Which of 12 point defects in crystals that contain mercury has a change in volume per atom of -1.509 %, within 0.200 %? The change in volume per atom is calculated with SevenNet-l3i5 in SevenNet, one candidate at a time.

Earlier calculations give the distance to the site's neighbours of each candidate. The table lists these values.

```
candidate     crystal structure                                             defect  mean distance to neighbours (Å)
Ga2HgS4                     I-4                         In-doped, cell of 35 atoms                             2.53
CdHg2S3                    P3m1                         In-doped, cell of 24 atoms                             2.53
Mg2Zn2Hg3Te7                 Cm                         In-doped, cell of 28 atoms                             2.88
CaHgSO                   P6_3mc  12.5% F, +1.6% biaxial strain in the (0001) plane                             2.60
CuAgHgSiSe4                 I-4                         Zn-doped, cell of 32 atoms                             2.59
Zn3Hg3TeSe5                P3m1                                             20% Bi                             2.91
MgHgS2                      R3m  7.14% N, +1.5% biaxial strain in the (0001) plane                             2.11
Mg3Zn2HgO6                   C2                         Cl-doped, cell of 36 atoms                             2.42
HgCdSe2                   P-4m2    25% Al, +0.5% biaxial strain in the (001) plane                             2.48
HgSb2O6                   P-31m                          P-doped, cell of 27 atoms                             1.75
Cu2HgGeS4                Pmn2_1                         In-doped, cell of 32 atoms                             2.55
ZnHg4Te5                    R3m                         Sb-doped, cell of 30 atoms                             2.77
```

The choice follows a trend seen in earlier results for point defects in crystals that contain mercury. Those with a larger distance to the site's neighbours mostly have a larger change in volume per atom. In-doped Ga2HgS4 is calculated first. It gives 0.245 %. The value exceeds the target. A smaller distance to the site's neighbours is called for. Cl-doped Mg3Zn2HgO6 has 2.42 Å and gives 3.212 %. The result for Cl-doped Mg3Zn2HgO6 moved away from the target. This goes against the rule of thumb. So the distance to the site's neighbours is not all that counts. The search goes on. Since the result is too high, P-doped HgSb2O6 comes next. Its distance to the site's neighbours of 1.75 Å is smaller. The calculation gives -4.382 %. A linear estimate from the last two results points to a distance to the site's neighbours near 2.00 Å. The closest remaining candidate is MgHgS2 with 7.14% N (2.11 Å). Its result is -1.525 %. The crystal matches the target within the tolerance. The search ends.